Finding the biaxial strain in the (001) plane at which ZrHf2TaO8 (Pmm2) reaches a chosen density

Using VASP 6.6.1 and PBE, we search for the biaxial strain in the (001) plane at which ZrHf2TaO8 (Pmm2) reaches a density of 9.23 g/cm³ within 0.01 g/cm³. Calculations are available only at the following settings: -1, -0.5, 0, +0.5 and +1 %.

At 0 %, the first result is 9.38 g/cm³.

So far the result is too high. We know that stretching a crystal usually lowers its density. Following that, the next run uses +1 % and yields 9.23 g/cm³. That value lies close enough to the target of 9.23 g/cm³, and the search stops after two runs.